## What shear strain between [001] and [110] gives GeO2 (rutile) the minimum optical phonon frequency we want?

The aim is to find the shear strain between [001] and [110] that gives GeO2 (rutile) a minimum optical phonon frequency of 191 cm⁻¹, within 1 cm⁻¹. This is worked out with a series of calculations using rigid-ion Morse in LAMMPS 22 Jul 2025. Only 0, +2.25, +4.5 and +6.75 % are available as settings for the runs.

We start at 0 % and get 218 cm⁻¹. The opening run sat at one end of the range of settings, and its value was too high. With only one direction left to explore, we move to +2.25 %, which produces 215 cm⁻¹. The step was in the right direction but too short, so we go on to +4.5 % and get 206 cm⁻¹. A straight line through the last two runs reaches the target at about +8.2 %. The nearest available setting is +6.75 %, which gives 191 cm⁻¹. That is close enough, and the search ends.